We want to know the share of Cl replaced by Br for which the volume per atom of CsPbCl3 (cubic perovskite) comes to 38.890 Å³ within 0.300 Å³. Calculations with PBEsol, carried out in VASP, will tell us. You are limited to the settings 0, 33.3, 66.7 and 100 %, and no runs can be made at values in between.

As a starting point we take 0 %, and the result is 35.554 Å³. Run one took an extreme setting and fell short. Settings on one side are all that is left. Trying 66.7 % gives 38.949 Å³. This lies within the tolerance of the target, so the search ends here.